**Finding a match for a given minimum direct gap in crystals of four elements**

Task: find which of 10 crystals of four elements has a minimum direct gap of 6.1 eV, within 0.2 eV. The minimum direct gap is calculated for one candidate at a time, with rSCAN in GPAW. Before these calculations, the structures were relaxed with HSE06. The mean atomic mass of each candidate is already known:

```
candidate	structure	mean atomic mass (u)
Ba2ZrGeO6	P4/mmm	53.5
CaNbNO2	P4mm	35.8
Au2SiPbS4	I222	94.7
ZnCu2SiTe4	I-42m	91.4
Li6PIO5	F-43m	21.5
Li6PBrO5	F-43m	17.9
AlAgHg2S4	I-42m	83.0
Ti4PdPt3Ge4	P-43m	97.8
AlAuHg2S4	I-42m	94.2
Zn2SiSnO6	R3	37.4
```

The choice follows a trend seen in earlier results. For crystals of four elements, those with a higher mean atomic mass mostly have a smaller minimum direct gap.

1. The first run is on AlAgHg2S4. It gives 1.0 eV.
2. Too low, so we look for a lower mean atomic mass. Li6PBrO5 has 17.9 u. It gives 6.1 eV.

The target was 6.1 eV. This crystal meets it, so the search stops.